Among 8 crystals with the zinc-blende structure, I am looking for one with a minimum direct gap of 2.36 eV, within 0.09 eV. I calculate the minimum direct gap one candidate at a time with MS2 in GPAW 26.7.0. The crystal structures used here had already been relaxed with PBE before I ran these calculations. For every candidate I already have the mean atomic mass, given in this table.

| candidate | mean atomic mass (u) |
|---|---|
| ZnS | 48.72 |
| SiGe | 50.36 |
| GaN | 41.87 |
| AlAs | 50.95 |
| AlP | 28.98 |
| GaP | 50.35 |
| AlN | 20.49 |
| GaAs | 72.32 |

Earlier results for crystals with the zinc-blende structure show that those with a higher mean atomic mass mostly have a smaller minimum direct gap, and I used this to guide my choice.

The first calculation, for AlP, gives 3.95 eV. The value is above the target. I therefore chose ZnS, with its higher mean atomic mass of 48.72 u, and got 2.37 eV. I therefore ended the search here, since this is the crystal I set out to find.